## How a crystal with a target effective hole mass is picked out from crystals that contain silicon

Among 13 crystals that contain silicon, the one with an effective hole mass of 1.69 mₑ is to be found, to within 0.06 mₑ. The candidates are calculated one at a time in tblite with GFN1-xTB. For the relaxation of the crystal structures, which was done before these calculations, PBEsol had been used. The table below gives the band gap for each candidate, as obtained in earlier calculations.

```
candidate  structure  band gap (eV)
TiSi3C4         P3m1           0.69
Si5GeN8           Pm           4.93
Si4GeC5         P3m1           2.45
Si13Ge           R3m           0.37
Si4PbC5         P3m1           1.90
Si9Ge            R3m           0.35
ZrSi4C5         P3m1           1.05
Si4SnC5         P3m1           1.95
Si13Ge            Cm           0.38
Si7Ge            R3m           0.31
Si4SnC5          R3m           2.18
Si3N4           P31c           5.15
Si6GeC7          R3m           2.24
```

Earlier results for crystals that contain silicon show that those with a larger band gap mostly have a larger effective hole mass. This is used to guide the choice of the next candidate.

1. The first candidate is Si4SnC5 (P3m1), for which an effective hole mass of 1.35 mₑ is obtained.
2. A larger band gap should bring the value up, so Si6GeC7 is chosen, with 2.24 eV. Its result is 0.92 mₑ.
3. With Si6GeC7, the search has moved away from the target, contrary to the rule of thumb. Band gap is thus only a rough guide, and further candidates are tried. A larger band gap should bring the value up, so Si5GeN8 is chosen, with 4.93 eV. Its result is 1.68 mₑ.

The target, 1.69 mₑ, is met within the tolerance, so the search ends with this crystal after three runs.